## Crystals of space group R3m screened by band gap

Calculations with PBE+D3 in CP2K 2026.2 were made for one candidate after another, to find among 14 crystals of space group R3m one with a band gap of 1.308 eV within 0.070 eV. Before these calculations, all structures had been relaxed using PBE. The table below gave the known mean atomic mass of each candidate.

\begin{tabular}{lr}
\hline
candidate & mean atomic mass (u) \\
\hline
ZnSiAsP & 50 \\
GaInSbP & 84 \\
GaAlAs2 & 62 \\
ZnCdTeSe & 96 \\
Ba3Sr2Al9 & 59 \\
Al4AsP3 & 34 \\
Si3GeC4 & 26 \\
ZnAlInO4 & 39 \\
LiGaAsI & 70 \\
In5Bi3 & 150 \\
Ga5Sb3As2 & 86 \\
Si7SnC8 & 26 \\
GaInAsN & 68 \\
Mg5SeS4 & 33 \\
\hline
\end{tabular}

In earlier results for crystals of space group R3m, those with a higher mean atomic mass had mostly shown a smaller band gap. The candidates were selected on this basis.

GaInAsN was calculated first and gave 0.000 eV. Since the value was below the target, the search moved to a lower mean atomic mass with Si3GeC4, at 26 u, which gave 1.322 eV. The result matched the target of 1.308 eV within the tolerance, so this crystal was the one sought.